I have 11 crystals that contain germanium to choose from and want one with an effective electron mass of 0.57 mₑ, within 0.02 mₑ. The effective electron mass is calculated with r2SCAN in VASP 6.6.1, candidate by candidate. For the structures themselves I relied on a prior relaxation with r2SCAN+rVV10. I start from the band gap of each candidate, known from earlier calculations:

```
candidate	band gap (eV)
ZnGeO2 (P4mm)	1.70
Lu2Ge2O5 (P-3m1)	0.77
GeSnS3 (P2_1/c)	1.67
Ge2Bi2Te5 (P-3m1)	0.77
Ge2Sb2Se5 (P-3m1)	0.34
GeBi2Se4 (R3m)	0.35
In2Ge2S5 (P-3m1)	0.55
GeH4 (P2_12_12_1)	6.45
Sc2GeTe4 (I-4m2)	0.46
Ge3PbTe4 (Pm)	0.30
GeBi3SbS7 (P3m1)	0.85
```

Among crystals that contain germanium, a larger band gap mostly goes with a larger effective electron mass, as earlier results show. This tells me which candidate to try. I begin the search with Sc2GeTe4 and obtain an effective electron mass of 0.44 mₑ. Since the value is too low, I choose a crystal with a larger band gap, namely ZnGeO2 at 1.70 eV. Its result is 0.56 mₑ. That matches the target of 0.57 mₑ, and I stop after two runs.